Target: a band gap of 0.80 eV for H2C3S2 (P2_1/c), within 0.02 eV. Setting: pressure. Method: rVV10 in VASP 6.6.1. Runs can be done only at 0, 1.5, 3, 4.5 and 6 GPa, and at no other settings.

The search opens with a run at 0 GPa. The result is 1.23 eV. Run one used an extreme setting, and its value was too high. That leaves settings on one side only, and 1.5 GPa comes next, giving 1.08 eV. The last two runs, joined by a straight line, suggest about 4.3 GPa. At 4.5 GPa, the nearest setting on offer, the result is 0.88 eV. A straight line through the last two runs reaches the target at about 5.7 GPa. The nearest available setting is 6 GPa, which gives 0.79 eV. That is within tolerance of the target, so the search stops here after four runs.